# Which of the crystals that contain cadmium reaches the wanted mean nearest-neighbour distance

Using the unnamed code with PBE, the workflow calculates the mean nearest-neighbour distance of 11 crystals that contain cadmium one by one until it finds a value of 2.0578 Å, within 0.0200 Å. Each candidate's mean atomic mass is already known and serves as a guide. The values are listed below.

| candidate | structure | mean atomic mass (u) |
|---|---|---|
| Be3CdHgSe5 | Imm2 | 73.49 |
| LiCdC12 | P6/mmm | 18.82 |
| BaCdAsF | P4/nmm | 85.92 |
| ZnCdCu2O4 | Cm | 46.11 |
| Zn3CdTe2SeS | Cm | 84.35 |
| MgCd5S6 | Cm | 64.89 |
| CdHg5S6 | Pm | 108.98 |
| Cd2Sn2AsP3 | C2 | 78.76 |
| Cd5Se2S3 | Cm | 81.62 |
| Cd2Sn2AsP3 | Fmm2 | 78.76 |
| Zn2Cd2TeSe3 | Pmm2 | 90.01 |

Among crystals that contain cadmium, earlier results show that those with a higher mean atomic mass mostly have a larger mean nearest-neighbour distance. This guides the choice of the next candidate.

For Cd5Se2S3, the first crystal calculated, the mean nearest-neighbour distance is 2.5889 Å. With the last result too high, ZnCdCu2O4 is chosen next for its lower mean atomic mass of 46.11 u. Its calculation gives 1.9947 Å. This is too low, so the next candidate should have a higher mean atomic mass. The choice is MgCd5S6, whose mean atomic mass is 64.89 u, and it gives 2.5330 Å. After three runs, the workflow stops without a crystal that meets the target of 2.0578 Å. The results and the search rule both point to a mean atomic mass between 46.11 u and 64.89 u, but no candidate left untried lies there. Of the crystals computed, ZnCdCu2O4 came nearest, with 1.9947 Å.